**A survey of crystals that contain bismuth for a chosen formation energy**

To find which of 11 crystals that contain bismuth reaches a formation energy of -0.404 eV/atom within 0.070 eV/atom, the candidates are calculated one after another with VASP at the r2SCAN level. The mean atomic mass of every candidate is already known and is listed in the following table.

| candidate | mean atomic mass (u) |
|---|---|
| InAuBi (half-Heusler) | 174 |
| SnBiSbTe4 (C2/m) | 137 |
| Ba2Ag2BiSb (P-6m2) | 137 |
| Tl3BiSe3 (R3m) | 151 |
| CuBiO2 (Immm) | 76 |
| Ba2TaBiO6 (R-3) | 76 |
| Bi5Sb3 (R3m) | 176 |
| Bi4TeSO4 (Cmmm) | 106 |
| InTlBi2 (P3m1) | 184 |
| RbK2BiCl6 (Fm-3m) | 59 |
| CuAgBi2O4 (P-6m2) | 82 |

Since earlier results for crystals that contain bismuth show that those with a higher mean atomic mass mostly have a higher formation energy, the mean atomic mass of each candidate offered a guide to where its formation energy would lie.

Beginning with InTlBi2, one obtains a formation energy of 0.070 eV/atom. The value lies above the target, which points to a candidate whose mean atomic mass is lower. For Tl3BiSe3, with 151 u, the result is -0.430 eV/atom. The crystal thus satisfies the requirement, and the search concluded after two runs.